### Search among crystals of space group P-6m2 that contain nitrogen for a specified density of states near the Fermi level

Which of 13 crystals of space group P-6m2 that contain nitrogen has a density of states near the Fermi level of 0.54 states/eV per atom within 0.01 states/eV per atom? To answer this, candidates were calculated one after another using LDA as implemented in Quantum ESPRESSO. The table below gives the volume per atom of each candidate, taken from earlier calculations.

| candidate | volume per atom (Å³) |
|---|---|
| W2MoN3 | 9.886 |
| Zr2TiNbN4 | 10.600 |
| TaWN2 | 10.171 |
| ZrHfN2 | 11.354 |
| HfTaN2 | 10.643 |
| TaW2N3 | 10.085 |
| HfVN2 | 9.656 |
| HfTiN2 | 10.149 |
| ZrTiN2 | 10.338 |
| ZrNbN2 | 10.856 |
| VCr2N3 | 7.822 |
| ZnSiN2 | 11.089 |
| BSbN2 | 11.550 |

The choice of the next candidate draws on earlier results for crystals of space group P-6m2 that contain nitrogen, in which a larger volume per atom was mostly accompanied by a lower density of states near the Fermi level. We began with ZrTiN2, obtaining a density of states near the Fermi level of 0.26 states/eV per atom. The value lies below the target. The next candidate, VCr2N3, has a smaller volume per atom of 7.822 Å³ and yields 0.62 states/eV per atom. As the result exceeds the target, we turned to W2MoN3, whose volume per atom is larger (9.886 Å³). The calculated value is 0.53 states/eV per atom. This crystal is therefore the one sought, and the search ends here.